For 11 crystals of space group Cm, the formation energy is computed candidate by candidate with PBEsol in VASP until one reaches -1.43 eV/atom within 0.09 eV/atom. From earlier calculations, the candidates have the following volumes per atom:

| candidate | volume per atom (Å³) |
|---|---|
| HfAlGaMoO8 | 12.2 |
| TaNbAl4Ni2 | 14.4 |
| Y3Sc2BN6 | 12.7 |
| Ga5SbAs2P4 | 21.9 |
| Sc2Zn2AlInO8 | 11.9 |
| MgMnTe2 | 31.4 |
| Mg2ZnCd2HgO6 | 14.0 |
| Zn3Cd2O5 | 13.4 |
| ScGa2In3P6 | 23.6 |
| AlGa3In2As3P3 | 23.0 |
| La2ScAlO6 | 15.0 |

Previous results for crystals of space group Cm establish a tendency for the formation energy to be higher where the volume per atom is larger. The search makes use of this. For Zn3Cd2O5, the first candidate, the calculated formation energy is -1.28 eV/atom. The next candidate, Y3Sc2BN6, has a smaller volume per atom of 12.7 Å³, chosen because the last result was too high. Its result is -1.47 eV/atom. The crystal therefore matches the target of -1.43 eV/atom within tolerance, after two runs.